Finding the share of Ir replaced by Ru that gives Ir (fcc) the wanted density

Here we search for the share of Ir replaced by Ru that gives Ir (fcc) a density of 16.972 g/cm³, within 0.500 g/cm³. Each run is a calculation with PBE in SIESTA 5.4.2. The available settings are 0, 25, 50, 75 and 100 %, and runs can only be done at these values.

For a start, we try 0 %, which gives 22.019 g/cm³. Here is what we know so far: the first run used the end of the range, and its value is too high. The remaining settings all lie on one side of it. Trying 50 % next, we get 17.228 g/cm³. This result is within the tolerance, and we are done after two runs.